For TlBiSe2 (R-3m), find the biaxial strain in the (0001) plane that gives a volume per atom of 29.632 Å³, within 0.040 Å³. Method PBEsol, program CP2K 2026.2. Runs are possible only at -1, 0, +1 and +2 %.

Beginning at 0 %: 29.393 Å³.

Stretching a crystal usually gives it more volume. With the value too low, this points to +2 %, which gives 29.896 Å³.

A straight line through the last two runs reaches the target near +1.0 %. The nearest available setting is +1 %, which gives 29.651 Å³.

Done: +1 % gives 29.651 Å³, close enough to 29.632 Å³, in three runs.